The maximum gap near the Fermi level of molybdenum-doped crystals and the search for a set value

The search covers 11 molybdenum-doped crystals. Target: a maximum gap near the Fermi level of 0.573 eV, within 0.070 eV. Each run is one r2SCAN+rVV10 calculation in the unnamed plane-wave code for one candidate.

We already know the change in volume per atom of every candidate from earlier calculations. Here they are.

| candidate | crystal structure | defect | change in volume (%) |
|---|---|---|---|
| ZnS | zinc blende | Mo-doped, cell of 32 atoms | 0.50 |
| In2O3 | R-3c | Mo-doped, cell of 40 atoms | -0.31 |
| CdSe | wurtzite | Mo-doped, cell of 36 atoms | -0.51 |
| KLi4NbO5 | P-1 | Mo-doped, cell of 44 atoms | -0.22 |
| CdSiP2 | I-42d | Mo-doped, cell of 40 atoms | -0.90 |
| Cu2ZnSnSe4 | I-4 | Mo-doped, cell of 32 atoms | -1.24 |
| GeBi2Te4 | R-3m | Mo-doped, cell of 28 atoms | -1.53 |
| Y3TaO7 | Cmcm | Mo-doped, cell of 44 atoms | -0.35 |
| Cu2ZnSnS4 | I-4 | Mo-doped, cell of 40 atoms | -1.00 |
| Sb2S3 | Pnma | Mo-doped, cell of 40 atoms | -0.88 |
| LaAlO3 | R-3c | Mo-doped, cell of 40 atoms | 3.03 |

Earlier results for molybdenum-doped crystals give a useful rule. A larger change in volume per atom mostly comes with a larger maximum gap near the Fermi level. So the change in volume per atom guides the choice.

For Mo-doped Y3TaO7, the first candidate, the maximum gap near the Fermi level is 1.712 eV. This is too high. So the next crystal should have a smaller change in volume per atom. We take Mo-doped GeBi2Te4, with change in volume per atom -1.53 %. It gives 0.620 eV. This crystal meets the target of 0.573 eV. The search ends after two runs.